The question is which of 12 crystals that contain nitrogen has a band gap of 1.67 eV, within 0.20 eV. To answer it, the band gap is calculated with HSE06 in VASP, one candidate after the other. These calculations start from structures that had already been relaxed with PBEsol. Already available for all candidates is the mean atomic mass, shown in the table.

| candidate | structure | mean atomic mass (u) |
|---|---|---|
| TiZnN2 | I-42d | 35.32 |
| ScAl4InN6 | P3m1 | 29.31 |
| Y2Si3N4O3 | P-42_1m | 30.51 |
| Sc2MoN2O2 | P-6m2 | 35.12 |
| GaInB2N4 | I-4 | 32.77 |
| Al2BN3 | Immm | 17.80 |
| NaTiCuN2 | P-4m2 | 32.48 |
| InAlN2 | Cm | 42.45 |
| In4AsN3 | P-43m | 72.03 |
| Ba3AgN | P6_3/mmc | 106.77 |
| YSc2AlN4 | P4/mmm | 32.73 |
| Ti2SeN2 | Cmc2_1 | 40.54 |

Earlier results indicate that, for crystals that contain nitrogen, the band gap is mostly smaller where the mean atomic mass is higher. The choice of candidates follows this pattern.

The search begins with Y2Si3N4O3. Its band gap is 4.12 eV.

Too high. A higher mean atomic mass should help, so In4AsN3 (72.03 u) comes next and yields 0.00 eV.

The result lies below the target. The next candidate therefore has a lower mean atomic mass: Ti2SeN2, at 40.54 u, which gives 1.61 eV.

That matches the target of 1.67 eV, so this is the crystal that was sought.